Target: a maximum atomic spin moment of 1.721 μB for Fe2CoNi (P4/mmm), within 0.005 μB. I vary the biaxial strain in the (001) plane and calculate with LDA, using FLEUR. The available settings are -0.5, 0, +0.5 and +1 %, and nothing in between.

At -0.5 % the result is 1.688 μB.

Since the first run sat at an extreme setting and gave too low a value, only one direction is left to search. The next run used +0.5 %. It gave 1.753 μB.

The last two points, joined by a straight line, put the target near +0.01 %. Closest available: 0 %. It gives 1.723 μB.

That meets the target of 1.721 μB, and I end the search.